Calculations with PBEsol in VASP 6.6.1 were used to find which of 14 films that contain mercury has an ionisation energy of 5.70 eV, within 0.04 eV. We calculated one candidate at a time.

The mean nearest-neighbour distance of each candidate is known from earlier calculations and is listed below.

| candidate | crystal structure | film | mean nearest-neighbour distance (Å) |
|---|---|---|---|
| Hg4TeSeS2(010) | Cm | 4.3 Å | 2.523 |
| Hg5Se2S3(110) | – | 10 Å, Se at the surface | 2.526 |
| HgPbTeS(11-20) | R3m | 4.8 Å | 2.645 |
| Cd4HgS5(11-20) | R3m | 4.1 Å | 2.449 |
| Mg3HgSe2S2(11-20) | P3m1 | 4.1 Å | 2.495 |
| Cd4HgSe4S(11-20) | R3m | 4.3 Å | 2.534 |
| Hg5TeSe2S2(100) | Imm2 | 8.7 Å | 2.567 |
| ZrHgS3(11-20) | R-3c | 13.2 Å | 2.417 |
| Hg5TeSe4(100) | I-4m2 | 4.4 Å | 2.602 |
| HgCdTe2(11-20) | P3m1 | 6.9 Å | 2.766 |
| Hg2TeSe(11-20) | R3m | 6.7 Å | 2.659 |
| Cd2Hg3Te4Se(100) | Imm2 | 6.8 Å | 2.720 |
| Cd4HgTe5(11-20) | R3m | 9.2 Å | 2.768 |
| CdHgS2(11-20) | R3m | 6.2 Å | 2.476 |

In earlier results for films that contain mercury, crystals whose mean nearest-neighbour distance is larger mostly have a lower ionisation energy. We rely on this trend when selecting candidates.

For the first candidate, Hg5TeSe4(100), the ionisation energy came out as 5.16 eV. The value was too low. The next candidate, Cd4HgS5(11-20), has a smaller mean nearest-neighbour distance of 2.449 Å, and it gave 5.84 eV. A linear estimate based on the last two results points to a mean nearest-neighbour distance of about 2.480 Å. The next candidate was therefore CdHgS2(11-20), at 2.476 Å, which gave 5.69 eV. It is therefore the crystal that was looked for. The search required three runs.